The aim is to find the strain along [0001] under uniaxial stress at which the transverse strain of Ga4InSbP4 (R3m) reaches -0.096 %, within 0.020 %, using LDA calculations in SIESTA. The available settings are -1, -0.5, +0.5 and +1 %, and runs at settings in between are not possible.

Starting at -0.5 %, the calculation gives 0.105 %. Our value at this stage is too high, and a crystal that is stretched in one direction usually shrinks across it. The next setting is therefore +1 %, with a result of -0.203 %. Next, +0.5 % is chosen as the setting nearest to +0.48 %, where a straight line through the last two runs meets the target. It gives -0.103 %. The search is complete after three runs, since the value meets the tolerance.